# Finding the biaxial strain in the (001) plane at which CdSnSb2 (I-42d) reaches a chosen density

The aim here is to find the biaxial strain in the (001) plane at which the density of CdSnSb2 (I-42d) reaches 5.661 g/cm³, within 0.006 g/cm³. This is done with calculations using PET-MAD-S 1.6 in UPET. Only a fixed set of settings is available for the runs, namely -1.5, -0.75, 0, +0.75 and +1.5 %.

The first run, at 0 %, gives 5.648 g/cm³. At this stage the value is too low. Since stretching a crystal usually lowers its density, the search moved to -1.5 %, and the calculation there gave 5.718 g/cm³. Since the target falls between the values at -1.5 % and 0 %, a run is made at -0.75 %, which lies in between. This gives 5.679 g/cm³. In the end, no setting meets the tolerance. The target of 5.661 g/cm³ is bracketed by the neighbouring settings -0.75 % and 0 %, of which 0 % is closer, giving 5.648 g/cm³. If the result changes linearly between them, the target would be reached at about -0.31 %.